**Screening crystals that contain gallium by formation energy**

The goal is a formation energy of -0.973 eV/atom, within 0.040 eV/atom. The candidates are 10 crystals that contain gallium. We calculate them one after the other with PET-OMat-S, using UPET.

For every candidate, the mean atomic mass is known in advance. Here it is.

```
candidate          mean atomic mass (u)
ScAlGa2N4 (Pm)                    33.43
ZnGa2 (P4/mmm)                    68.28
SrGa4 (I4/mmm)                    73.30
GaInSb2 (P-4m2)                  107.02
GaAlAs2 (P-4m2)                   61.64
GaMo3 (Pm-3n)                     89.39
AlGa5Sb3As3 (R3)                  80.47
SrAlGaS4 (P4/nbm)                 44.65
AlGa2As2P (Cm)                    57.87
Ta4V6GaSi (P-3m1)                 93.94
```

Earlier results for crystals that contain gallium show a pattern. Those with a higher mean atomic mass mostly have a higher formation energy. This guides our choice. We start with GaInSb2. Its formation energy comes out as -0.112 eV/atom. Too high. We move to a lower mean atomic mass and choose GaAlAs2, whose mean atomic mass is 61.64 u. The result is -0.405 eV/atom. The result is too high. Next comes a crystal with a lower mean atomic mass. We take ScAlGa2N4 (33.43 u) and get -0.990 eV/atom. This is the crystal we were looking for.